The aim here is to find at which biaxial strain in the (001) plane the mean nearest-neighbour distance of SiGe4Sn3 (Cm) comes to 2.540 Å, within 0.001 Å. I answer this with PBE calculations in VASP. Calculations can be carried out only at the following settings: -1, -0.5, 0, +0.5 and +1 %.

I began at +1 % and obtained 2.554 Å.
Given that stretching a crystal usually moves its atoms apart, and that the value so far was too high, the appropriate next setting was 0 %. At this setting I found 2.545 Å.
From a linear estimate through the last two points, the target should lie at roughly -0.56 %. I chose -0.5 % as the nearest available setting, which gave 2.540 Å.
With this value inside the tolerance, I stopped the search after three runs in total.

The complete sequence of runs described above is listed in the following table.

| strain (%) | mean nearest-neighbour distance (Å) |
|---|---|
| 1 | 2.554 |
| 0 | 2.545 |
| -0.5 | 2.540 |